Searching crystals of space group P6_3mc for a target transverse speed of sound

Using PBEsol in the unnamed plane-wave code, candidates from 12 crystals of space group P6_3mc are calculated one after the other until one has a transverse speed of sound within 0.07 km/s of 2.53 km/s. The mean atomic mass of each candidate is already known and is listed below.

```
candidate	mean atomic mass (u)
GeSn2C	80.5
Mg2Pt3O8	58.6
CaGaAsO	50.2
YGaCO	46.7
CuSeCN	42.1
TiRuWC	86.2
LaAuSi	121.3
YInCO	57.9
HfNiGe	103.3
YAlCO	36.0
MgZn2O3	33.8
CaInAsO	61.5
```

Guiding the choice: in earlier results for crystals of space group P6_3mc, those with a higher mean atomic mass mostly had a lower transverse speed of sound. Starting with MgZn2O3, the result is 2.98 km/s. With the value too high, CaGaAsO comes next for its higher mean atomic mass of 50.2 u, and it gives 2.90 km/s. The result lies above the target, so the search moves to a higher mean atomic mass. Mg2Pt3O8, at 58.6 u, gives 2.56 km/s. That matches the target within tolerance, and the search ends with this crystal.